This search looked for the share of In replaced by Al that gave GaIn5Se6 (single layer) a lattice parameter a of 6.734 Å, within 0.020 Å. The lattice parameter a was calculated with PBE, using VASP 6.6.1. Because runs were possible at 0, 20, 60, 80 and 100 % only, the search was restricted to this set of settings.

At 20 %, the first calculation gave 6.923 Å. The value was above the target. Since one run could not show the direction, a second run was made at 0 %, which gave 6.995 Å.

A straight line through the last two runs reached the target at about 72 %. The nearest available setting was 80 %, which gave 6.638 Å. The last two runs, joined by a straight line, pointed to about 58 %. Since the nearest available setting was 60 %, the run was made there. It gave 6.723 Å. This was within the tolerance of the target, so the search ended.

Every calculation mentioned so far is shown in the table below, listed in the order in which it was run.

| share replaced (%) | a (Å) |
|---|---|
| 20 | 6.923 |
| 0 | 6.995 |
| 80 | 6.638 |
| 60 | 6.723 |